### Biaxial strain in the (0001) plane as a means of setting the mean nearest-neighbour distance of AlGa2In2As5 (R3m)

At which biaxial strain in the (0001) plane does the mean nearest-neighbour distance of AlGa2In2As5 (R3m) reach 2.4975 Å, within 0.0005 Å? This was determined by GFN1-xTB calculations in tblite 0.8.0. The available settings are limited to 0, +1, +2 and +3 %.

The value obtained at 0 %, the starting point, is 2.4902 Å. The result up to this point is too low. Given that stretching a crystal usually moves its atoms apart, the setting +2 % is taken next, and it gives 2.4974 Å. The search ends at +2 %, where the value of 2.4974 Å meets the target. In total, two runs were needed.